The aim is to find which of 8 crystals of space group P-43m has a longitudinal speed of sound of 3.918 km/s, to within 0.070 km/s. The longitudinal speed of sound is calculated with PBEsol+D3(BJ) in SIESTA, one candidate at a time. Values of the mean nearest-neighbour distance for all candidates, obtained in earlier calculations, are collected in the table below.

| candidate | mean nearest-neighbour distance (Å) |
|---|---|
| In3BP4 | 2.2264 |
| Mg3CdS4 | 2.4514 |
| GaIn3P4 | 2.4368 |
| Zn4SeS3 | 2.3371 |
| Cs4SeS4 | 2.8756 |
| MgCd3S4 | 2.4673 |
| Na5Li3Te4 | 2.9498 |
| Zn4Te3Se | 2.5305 |

For crystals of space group P-43m, previous results indicate that the mean nearest-neighbour distance and the longitudinal speed of sound tend to move in opposite directions, a larger mean nearest-neighbour distance mostly accompanying a lower longitudinal speed of sound. The next candidate is chosen with this in mind. The first candidate is Zn4SeS3, with a longitudinal speed of sound of 5.238 km/s. The value is too high. A crystal with a larger mean nearest-neighbour distance is taken next, Zn4Te3Se (2.5305 Å), and gives 3.874 km/s. The search therefore ends here, after two runs, with this crystal as the answer.